Search log for TiGeO4 (P-4m2): which pressure gives a volume per atom of 10.145 Å³, with a tolerance of 0.040 Å³? Each point is a PBE calculation in VASP. We can run at 0, 2, 4 and 8 GPa, with nothing in between.

The search starts at 0 GPa, which gives 10.267 Å³. Result too high at this point. It is known that pressure lowers the volume per atom. Following that, 4 GPa was tried and gave 9.905 Å³. Fitting a straight line to the last pair of runs points to about 1.3 GPa. At 2 GPa, the nearest setting on offer, the result is 10.067 Å³. Closing this search with no hit. Best result is 10.067 Å³ from 2 GPa. The target, 10.145 Å³, falls between the results for the adjacent settings 0 GPa and 2 GPa, and a straight line between them would reach it near 1.2 GPa.